Adjusting the biaxial strain in the (111) plane to set the mean nearest-neighbour distance of ZnSe (zinc blende)

Calculations with PET-OMat-S in UPET were made to find at which biaxial strain in the (111) plane the mean nearest-neighbour distance of ZnSe (zinc blende) would come to 2.4871 Å, with a tolerance of 0.0002 Å. No settings other than -1, 0, +1 and +2 % could be used for the runs.

A first run was made at 0 %. It gave 2.4853 Å. Because stretching a crystal usually moves its atoms apart, and the value up to this point was too low, +1 % was taken as the next setting. It yielded 2.4871 Å. With this value inside the tolerance, the search was complete after two runs.